Goal: among 10 crystals that contain aluminium, find one whose density of states near the Fermi level is 0.196 states/eV per atom, allowing 0.010 states/eV per atom either way. We run PBE+D3(BJ) in CP2K for one candidate at a time.

The table below gives the mean atomic mass of each candidate, which is known beforehand.

| candidate | structure | mean atomic mass (u) |
|---|---|---|
| Al4As2PN | Pmm2 | 37.8 |
| BaAlSi | P-6m2 | 64.1 |
| Al3Ag | C2/m | 47.2 |
| AlBAsN | Pmm2 | 31.7 |
| GaAlAs2 | R-3m | 61.6 |
| AlBSbN | Pmm2 | 43.4 |
| SrAl4 | I4/mmm | 39.1 |
| GaAlSb2 | R-3m | 85.1 |
| AlInAuAs3 | Cm | 93.9 |
| AlBPN | Pmm2 | 20.7 |

The choice is guided by a trend seen in earlier results for crystals that contain aluminium: the ones with a higher mean atomic mass mostly have a higher density of states near the Fermi level.

The first candidate, SrAl4, gives 0.229 states/eV per atom. To bring the value down, we choose a crystal with a lower mean atomic mass, namely Al4As2PN (37.8 u). The result is 0.199 states/eV per atom. This crystal meets the target of 0.196 states/eV per atom within the tolerance, and the search ends.